Which compressive stress along z gives Rh (fcc) the right volume per atom

So, for Rh (fcc): which compressive stress along z brings its volume per atom to 14.03 Å³, to within 0.01 Å³? We'll work it out with PBE, using the unnamed code. We can only run it at -2, 0, 0.5, 2 and 8 GPa, so those are the settings to pick from.

At 0 GPa, the result is 14.07 Å³. We're over the target. To see which way things go, we try −2 GPa, and that gives 14.11 Å³. A straight line through the last two runs hits the target at about 2.00 GPa. The nearest setting we can use is 2 GPa, which gives 14.03 Å³. So we're within the tolerance, and that ends the search.